# The pressure at which Ga2O3 (R-3c) reaches the wanted lattice parameter a

For Ga2O3 (R-3c), we want a lattice parameter a of 4.977 Å (within 0.002 Å) and ask which pressure gives it. Calculations with PBEsol in Quantum ESPRESSO were used to find out. Our choice was restricted to the settings we could actually run, which were 0, 1.5, 3 and 6 GPa.

The run at 0 GPa comes out at 4.998 Å. So far the value is too high. We know that pressure usually shortens the lattice parameters, so the next step was 1.5 GPa, which gave 4.988 Å.

Drawing a straight line through the last two results puts the target near 3.2 GPa, so we ran the closest available setting, 3 GPa, and got 4.978 Å. That is within the tolerance, so the search stops here.